At which pressure does the minimum direct gap of TiO2 (Fd-3m) come to 4.696 eV, within 0.010 eV? This is answered with HSE06 in PySCF 2.15.1. These calculations start from structures relaxed with PBE. Values can be obtained at 0, 1.5, 3 and 4.5 GPa, but not in between.

At 0 GPa, the first run gives 4.615 eV. The opening run used the extreme setting at one end. Its result was too low. So the search moves inward to 3 GPa. This gives 4.778 eV. By a linear estimate from the last two runs, the target lies at about 1.5 GPa. The next run is at 1.5 GPa, the closest setting. It gives 4.699 eV. With this, the target is reached. Three runs were needed in total.

For reference, the runs are listed below in the order in which they were made.

| pressure (GPa) | minimum direct gap (eV) |
|---|---|
| 0 | 4.615 |
| 3 | 4.778 |
| 1.5 | 4.699 |